This section searches 13 crystals of space group P-3m1 for one whose mean nearest-neighbour distance equals 2.169 Å, allowing a deviation of 0.040 Å. Each candidate is calculated separately in VASP with PBEsol.

The table below gives the mean atomic mass of the candidates, known before the search begins.

```
candidate    mean atomic mass (u)
Ni3Pd                        70.6
Ti3Ta3Al2C4                  65.7
Zr4Al2CN                     55.6
ScAlBN3                      20.8
CuAu3Sn4                    141.2
ScMn2InO6                    36.6
K2PtF6                       43.0
WMoC2                        76.0
HfSiO4                       45.1
Ti4Sn2CN                     56.9
Cs2GeF6                      50.3
SrCa3Nb2O9                   35.8
NaLi2LaBi2                   99.0
```

The choice of candidates draws on earlier results for crystals of space group P-3m1, which indicate that a higher mean atomic mass mostly goes together with a larger mean nearest-neighbour distance.

1. As the first candidate, SrCa3Nb2O9 is calculated, yielding a mean nearest-neighbour distance of 2.078 Å.
2. The result is below the target, which points to a crystal with a higher mean atomic mass. For K2PtF6, with a mean atomic mass of 43.0 u, the value obtained is 2.146 Å.

The result matches the target of 2.169 Å within the tolerance, so this crystal is identified as the one sought.